Which of the crystals of space group P2/m has the wanted shear modulus?

Which crystal has a shear modulus of 89 GPa, within 4 GPa? There are 11 crystals of space group P2/m to choose from. We calculate the shear modulus for one at a time, with PET-OMat-S in UPET.

The table lists the formation energy for each candidate. These values come from earlier calculations.

```
candidate     formation energy (eV/atom)
Mn2FeNi                            0.046
TiTaRu2Si4                        −0.492
Fe3Cu4Pd3Pt2                      −0.078
CoNiW2Si8                         −0.118
Co4NiCu2Ru                         0.178
TiNb5Co8Ag2                       −0.039
AlCu2Ag                           −0.045
Sc7AlN8                           −1.841
TaNb4Ru5                          −0.240
Hf5TaN6                           −1.664
HfTiCr2N4                         −1.122
```

What do earlier results tell us? For crystals of space group P2/m, the shear modulus is mostly lower when the formation energy is higher. We pick candidates with this in mind.

1. For Co4NiCu2Ru, the first candidate, we get 77 GPa.
2. The result lies below the target. So we turn to AlCu2Ag, which has a lower formation energy of −0.045 eV/atom. Its value is 32 GPa.
3. The value for AlCu2Ag went away from the target. The formation energy is clearly not the only factor. The search continues. We are too low. A crystal with a lower formation energy should help. HfTiCr2N4 has −1.122 eV/atom and gives 149 GPa.
4. By a linear estimate, the target needs a formation energy of about −0.570 eV/atom. The nearest crystal left is TiTaRu2Si4, with −0.492 eV/atom. Its value is 90 GPa.

This crystal is the one we were looking for.